Finding a crystal of the right band gap among crystals that contain sulfur

Using HSE06 in VASP, we calculate the band gap of 12 crystals that contain sulfur one at a time until one reaches 2.629 eV, within 0.080 eV. The geometries were taken from an earlier relaxation with PBEsol, a method different from the one used here.

The mean atomic mass is already known for every candidate and is listed below:

<table>
<tr><th>candidate</th><th>structure</th><th>mean atomic mass (u)</th></tr>
<tr><td>ZnAg2SnS4</td><td>I-4</td><td>66.0</td></tr>
<tr><td>Cd2SeSO8</td><td>Amm2</td><td>38.7</td></tr>
<tr><td>BaCuSF</td><td>P4/nmm</td><td>63.0</td></tr>
<tr><td>LaCuS2</td><td>P2_1/c</td><td>66.6</td></tr>
<tr><td>Al2CdS4</td><td>spinel</td><td>42.1</td></tr>
<tr><td>Sn6SeS5</td><td>Amm2</td><td>79.3</td></tr>
<tr><td>Ga2HgS4</td><td>P1</td><td>66.9</td></tr>
<tr><td>Zn5Se4S</td><td>I-4m2</td><td>67.5</td></tr>
<tr><td>MgZnCd2S4</td><td>P3m1</td><td>55.3</td></tr>
<tr><td>ZrS2</td><td>Pca2_1</td><td>51.8</td></tr>
<tr><td>Rb2S</td><td>P6_3/mmc</td><td>67.7</td></tr>
<tr><td>Zn2HgS3</td><td>Imm2</td><td>71.3</td></tr>
</table>

To decide which candidate to try, we rely on earlier results for crystals that contain sulfur, in which those with a higher mean atomic mass mostly have a smaller band gap. The search starts with Cd2SeSO8, for which the result is 4.203 eV. That is too high, so the next candidate should have a higher mean atomic mass: MgZnCd2S4, with 55.3 u, which gives 2.686 eV. The search is thus finished after two runs, since this crystal is the one we set out to find.